Searching films that contain carbon for a wanted value of electron affinity

Using PBEsol in the unnamed code, we calculated the electron affinity of one candidate at a time, looking among 17 films that contain carbon for a value of 4.16 eV within 0.10 eV.

From earlier calculations, the band gap was available for all candidates, as shown here.

```
candidate	crystal structure	film	band gap (eV)
HfSiC2(11-20)	R3m	8.2 Å	0.74
TaSiC2(11-20)	R3m	6.4 Å	0.16
WSiC2(11-20)	P6_3mc	6.2 Å	0.18
Ag2CO3(001)	P2_1/m	4.9 Å	1.49
RbSrCO3F(11-20)	P-6m2	7.9 Å	3.62
KCSN(010)	Pbcm	9.9 Å	4.16
SiC2(11-20)	P3m1	5.9 Å	0.37
KSrCO3F(11-20)	P-6m2	10.5 Å	3.76
HC2N3(110)	Cmc2_1	11.6 Å	3.00
SiC(10-10)	P6_3mc	10.7 Å, H-capped	2.46
Si3GeSnC3(11-20)	R3m	6.7 Å	0.25
SnC(11-20)	wurtzite	5.3 Å, H-capped	2.92
VTl2CS(11-20)	P-6m2	3.5 Å	0.33
Si3Ge4C(11-20)	R3m	3.7 Å	0.60
Si2Ge4Sn3C(100)	Imm2	4.0 Å	0.44
SiGe2C(11-20)	P3m1	3.5 Å	0.42
CdCN2(11-20)	R-3m	15.9 Å	2.18
```

The choice was guided by earlier results for films that contain carbon: among them, a larger band gap mostly came with a smaller electron affinity. A first run was made for SiC(10-10), giving 2.53 eV. Since the value was below the target, the search moved to a smaller band gap with VTl2CS(11-20), at 0.33 eV, which gave 3.27 eV. The value lay below the target, so the search moved to a smaller band gap. For TaSiC2(11-20), with 0.16 eV, the calculation gave 4.14 eV. The value was close enough to 4.16 eV, and the search stopped with this crystal.